For ZrCo2Si2 (I4/mmm), the biaxial strain in the (001) plane is varied until the strain normal to the plane is 2.2 % within 0.2 %. All runs use PBEsol in the unnamed code. No settings other than -3, -1.5, +1.5 and +3 % are available for runs.

The search starts at +3 %, with a result of -2.4 %. The value so far is too low. Since a crystal that is stretched in a plane usually gets thinner across it, the next run uses -1.5 %, which gives 1.1 %. The last two runs, joined by a straight line, put the target at about -2.9 %. The run at -3 %, nearest available, gives 2.3 %. That is close enough to the target, so the search stops here.